Here we search for the pressure that gives ZnSnP2 (chalcopyrite) a width of the top valence band of 1.82 eV, within 0.07 eV. Each run is a calculation with PBE in the unnamed code. Only the settings -2, 0, 1.8, 4.2, 9, 18, 45 and 60 GPa can be used for the runs, so we have to pick from this list.

The first run, at 60 GPa, gives 2.58 eV. Here is what we know so far: the first run used the end of the range, and its value is too high. The remaining settings all lie on one side of it. Trying 9 GPa next, we get 1.62 eV. With a straight line through the two latest results, we expect the target near 19.6 GPa. The nearest setting we have is 18 GPa, and there we get 1.85 eV. This falls within the tolerance, so the search is finished.